Among 11 crystals that contain cadmium, one is wanted with a density of 4.77 g/cm³, give or take 0.09 g/cm³. The density comes from PET-MAD-S 1.6 calculations in UPET 0.3.1, run for one candidate at a time. To guide the choice, the mean atomic mass is known for all candidates:

```
candidate           mean atomic mass (u)
Cd3Te2S (I4/mmm)                   104.1
Na2CdCl4 (Pbam)                     42.9
Cd6Te5Se (Cm)                      116.0
Be2Cd4Te5Se (Pmm2)                  98.7
Zn3Cd3Te4S2 (Pm)                    92.3
Cd4SeS3 (Pm-3m)                     78.1
Cd3Te2Se (P-3m1)                   111.9
CdHgPbTe2Se (Cm)                   142.4
Mg2Cd2HgSe5 (R3m)                   86.9
In2CdS4 (spinel)                    67.2
CdHg4Te3Se2 (C2/m)                 145.6
```

For crystals that contain cadmium, earlier results point to a simple pattern: the mean atomic mass and the density tend to rise together. A higher mean atomic mass mostly means a higher density, and the choice follows from that.

The first candidate is Cd3Te2Se, and its density comes out as 7.04 g/cm³.

That is too high, so the next candidate has a lower mean atomic mass: In2CdS4, with 67.2 u. It gives 4.82 g/cm³.

That is close enough to 4.77 g/cm³, which makes this the crystal the search was after.